**On the pressure required for a chosen minimum direct gap in GaN (rock salt)**

At which pressure does the minimum direct gap of GaN (rock salt) reach 2.98 eV, within 0.03 eV? Calculations with PBEsol in the unnamed plane-wave code are used to find out. The accessible settings are limited to -2, -1, 0, 0.3, 0.7, 3, 5 and 7.5 GPa.

At 0.7 GPa, the starting point, the result is 2.84 eV. The result lies below the target. To learn which way to move, a second run is made at 0 GPa. It gives 2.80 eV. A straight line through the last two runs reaches the target at about 3.15 GPa. The nearest available setting is 3 GPa, which gives 2.96 eV. This meets the tolerance. The search is complete.